### A search over the share of Al replaced by In for a target volume per atom of Al2Ga2Sb3As (R3m)

This search targets a volume per atom of 29.994 Å³ (within 0.100 Å³) for Al2Ga2Sb3As (R3m) by varying the share of Al replaced by In. All runs use PBEsol in the unnamed plane-wave code. The settings available to me were 0, 16.7, 66.7, 83.3 and 100 %, and I have no results in between.

A first calculation at 66.7 % results in 28.994 Å³. Since the result is too low and one run does not indicate the direction, I add a run at 100 %, which gives 29.956 Å³. This is close enough to 29.994 Å³ to meet the tolerance, and I stopped there.